**Controlling the band gap of ZrSO (P4/nmm) by thickness of a film with (100) faces**

Calculations with PBEsol0 in the unnamed code serve to find the thickness of a film with (100) faces that brings the band gap of ZrSO (P4/nmm) to 2.568 eV, to within 0.060 eV. Before these calculations, the geometries were relaxed with PBE. Calculations are available only at 3.6, 9, 14.4 and 19.9 Å, so the answer must be chosen from these settings.

The first run, at 3.6 Å, gives 3.736 eV.
The opening run, at the outermost setting, returned a value that is too high. The remaining candidates all lie on one side of it, so 9 Å follows, with a result of 3.135 eV.
The change was in the right direction yet fell short, and 14.4 Å is tried next, with 2.783 eV as the result.
The last step went the right way but not far enough, so the next run goes further, to 19.9 Å. It gives 2.571 eV.
This agrees with the target of 2.568 eV within the tolerance, so the search ends after four runs.